Locating the pressure that yields a desired lattice parameter a for Ge2TeS (Cm)

We determine the pressure at which Ge2TeS (Cm) attains a lattice parameter a of 7.2680 Å to within 0.0400 Å, using r2SCAN in VASP. Calculations are available only at 0, 2, 4, 6 and 8 GPa.

The search begins at 0 GPa, with a result of 7.7052 Å. The value obtained so far is too high. It is known that pressure usually shortens the lattice parameters, so the search moves to 4 GPa and obtains 7.1600 Å. Between 0 GPa and 4 GPa the result crosses the target, so the run at 2 GPa follows, giving 7.3572 Å. The search ends without a matching setting. Adjacent settings 2 GPa and 4 GPa bracket the target of 7.2680 Å, yet both miss the tolerance. The nearer result belongs to 2 GPa (7.3572 Å), and interpolation gives an estimate of about 2.9 GPa.